Among 11 crystals that contain bromine, one is to be found whose minimum direct gap equals 2.327 eV within a tolerance of 0.080 eV. The candidates are calculated one after another, with r2SCAN in GPAW. The following values of the formation energy are available from earlier calculations.

| candidate | formation energy (eV/atom) |
|---|---|
| Cs2SeBr6 (Fm-3m) | -1.227 |
| KPb2Br5 (I4/mcm) | -1.432 |
| Rb3SbBr6 (Fm-3m) | -1.546 |
| Cs2Tl2Br3Cl3 (Fmm2) | -1.493 |
| Ag2BrCl (P3m1) | -0.543 |
| NaBr (rock salt) | -1.906 |
| K3SbBr6 (Fm-3m) | -1.507 |
| CsGeBr2Cl (Cm) | -1.422 |
| Cd2Bi2S4IBr (Cm) | -0.708 |
| CsGeI2Br (Pmmm) | -1.118 |
| Cs3SbBr6 (Fm-3m) | -1.602 |

Earlier results for crystals that contain bromine show that those with a higher formation energy mostly have a smaller minimum direct gap. This is used to guide the choice of the next candidate.

For K3SbBr6, taken first, the minimum direct gap comes out as 3.172 eV. The value lies above the target. A candidate with a higher formation energy is therefore needed, and Cs2SeBr6, with -1.227 eV/atom, is calculated, giving 2.355 eV. The search is concluded here, as this crystal gives the required value.